**Finding the strain along [100] under uniaxial stress at which Ga3InSbP3 (Pmm2) reaches a target transverse strain**

Task: find the strain along [100] under uniaxial stress that gave Ga3InSbP3 (Pmm2) a transverse strain of 0.554 %, to within 0.060 %. The calculations were done with optB88-vdW in SIESTA 5.4.2. Runs could be carried out only at -2.4, -1.2, +1.2 and +2.4 %, so the search was restricted to these settings.

The search started with a run at +1.2 %, which gave -0.264 %.

Given a value that was too low, and given that a crystal that is stretched in one direction usually shrinks across it, the search moved to -2.4 %. The calculation returned 0.572 %.

This was within the tolerance of the target, and the search ended after two runs.